Picking a candidate from crystals of four elements by band gap

This memo tracks a search through 10 crystals of four elements for a band gap of 2.208 eV, within 0.090 eV. Each candidate is run separately with revPBE in GPAW.

Here is the formation energy of each candidate, taken from earlier calculations:

```
candidate   structure  formation energy (eV/atom)
YSc2InN4         P4mm                       -1.11
LuAl2GaO6          R3                       -2.57
Al3GaSb3As        R3m                       -0.24
In3SbAsP         Imm2                       -0.20
Hf6AlSiC4       P-6m2                       -0.85
GaIn2AsP2          Cm                       -0.29
CaHfAl2O6      P4/mmm                       -2.66
HfNiRuSi2       I-4m2                       -0.69
BaHfAl2O6      P4/mmm                       -2.59
SrHfAl2O6      P4/mmm                       -2.66
```

For crystals of four elements, earlier results point to a trend: as the formation energy goes up, the band gap mostly goes down. So a higher formation energy suggests a smaller band gap, and we pick accordingly.

We start with Hf6AlSiC4. Its band gap is 0.000 eV. Below target, so on to CaHfAl2O6, where the formation energy is lower (-2.66 eV/atom). It gives 2.200 eV. Done. CaHfAl2O6 gives 2.200 eV, close enough to 2.208 eV, and it took two runs.